# Determination of the biaxial strain in the (0001) plane at which Ge7Sn (R3) reaches a specified volume per atom

The question addressed here is what biaxial strain in the (0001) plane gives Ge7Sn (R3) a volume per atom of 22.71 Å³, within 0.05 Å³. It is answered by a sequence of GFN1-xTB calculations in tblite. Calculations are available only at the following settings: 0, +1.2, +2.4 and +3.6 %.

The search begins at +2.4 %, where the result is 23.31 Å³.

So far the result is too high. It is known that stretching a crystal usually gives it more volume. The search therefore moves to +1.2 %, which yields 23.00 Å³.

A straight line through the last two runs reaches the target at about +0.1 %. The nearest available setting is 0 %, which gives 22.72 Å³.

This is close enough to the target of 22.71 Å³ to satisfy the tolerance. The search therefore ends, having required three runs.